Adjustment of biaxial strain in the (001) plane to meet a density specification for Si5GeSnC5 (Pm)

The task is to locate the biaxial strain in the (001) plane at which Si5GeSnC5 (Pm) reaches a density of 4.191 g/cm³, with a tolerance of 0.010 g/cm³. Calculations were done with PET-MAD-S 1.6 in UPET 0.3.1. Runs are available only at -2, -1, 0, +1 and +2 %.

The first run, at 0 %, gives 4.329 g/cm³.

Current result: too high. It is known that stretching a crystal usually lowers its density. That points to +1 %, which gives 4.262 g/cm³.

On a linear estimate the target lies at about +2.1 %. Running at the nearest available setting, +2 %, yields 4.195 g/cm³.

This lies within tolerance of the target of 4.191 g/cm³, and the search ends after three runs.

Each run discussed so far appears in the following table, listed in the order it was made.

```
strain (%)	density (g/cm³)
0	4.329
1	4.262
2	4.195
```